We want to know at which pressure the effective hole mass of Y2TaNbO8 (P2) comes to 2.08 mₑ, allowing a deviation of 0.01 mₑ. Calculations with GLLB-SC in GPAW 26.7.0 give the answer. For the structure relaxation, r2SCAN was used, which is not the method behind the values shown here. You may choose only among 0, 4, 8 and 12 GPa, since no other settings can be run.

The search begins with a run at 0 GPa, which gives 2.01 mₑ. The first run was made at an extreme setting, and the result was below the target. This leaves settings on one side only. We therefore try 8 GPa next and obtain 2.08 mₑ. Since this is close enough to 2.08 mₑ, the search is complete.